## The band gap of crystals that contain tin: a search for a wanted value

Which of these 9 crystals that contain tin has a band gap of 0.76 eV, within 0.05 eV? To find out, we calculate the band gap candidate by candidate, with PBEsol in VASP 6.6.1.

For every candidate the mean atomic mass is known in advance, as listed below.

```
candidate     structure  mean atomic mass (u)
Zn4SnS6              Cc                 52.05
GeSn3O8              Cm                 46.40
Ag7Au2Sn3          P3m1                125.43
Hf2TiSnC2O2          Pm                 72.45
Ge2SnTe3         P4/mmm                107.80
CdCu2SnSe2S2       Amm2                 72.53
CaCdSn2P4           I-4                 64.23
GeSn3S8              C2                 57.10
CaTi2SnO6          P4mm                 35.05
```

To choose among the candidates, we use a trend seen in earlier results for crystals that contain tin: those with a higher mean atomic mass mostly show a smaller band gap. Our starting candidate is GeSn3O8. Its band gap turns out to be 1.24 eV. That lies above the target, so we look for a higher mean atomic mass. The choice is CaCdSn2P4, whose mean atomic mass is 64.23 u, and the result is 0.76 eV. Since this falls within the tolerance, this crystal is the answer, found after two runs.